Transverse speed of sound across crystals of space group C2/m that contain sulfur and the search for a target value

Among 11 crystals of space group C2/m that contain sulfur, I looked for one with a transverse speed of sound of 1.998 km/s to within 0.060 km/s. The calculations were done with PET-OMat-S in UPET, one candidate at a time. We already know the mean atomic mass of all the candidates. They are listed here:

| candidate | mean atomic mass (u) |
|---|---|
| TiMo2SnS8 | 51 |
| LiCrS2 | 31 |
| Cs3LaLu2S6 | 90 |
| ZrPt2SnS8 | 71 |
| Cd5PbS6 | 80 |
| MnSnS2 | 59 |
| NaLiS2 | 24 |
| Sn6Te3Se2S | 107 |
| Sr3Nb2S7 | 56 |
| Ca5SeS4 | 41 |
| LiZr2S4 | 45 |

In earlier results for crystals of space group C2/m that contain sulfur, the ones with a higher mean atomic mass were mostly the ones whose transverse speed of sound was lower, and that guided the order of the search. First came Sr3Nb2S7. Its transverse speed of sound came out at 2.607 km/s. The result lies above the target. The next candidate was Cd5PbS6, with a higher mean atomic mass of 80 u, and it gave 2.199 km/s. A linear estimate from the last two results points to a mean atomic mass of about 92 u. I took Cs3LaLu2S6, the nearest of those left with 90 u, and got 2.149 km/s. The value is too high, so the next choice was Sn6Te3Se2S, whose mean atomic mass is higher at 107 u. It came out at 1.821 km/s. The short version is that the search found nothing. Its guiding rule and the values we have so far point to a mean atomic mass between 90 u and 107 u for the crystal we are after. Among the candidates still untried, none has a value in that interval. Of everything we computed, Cs3LaLu2S6 was nearest, at 2.149 km/s.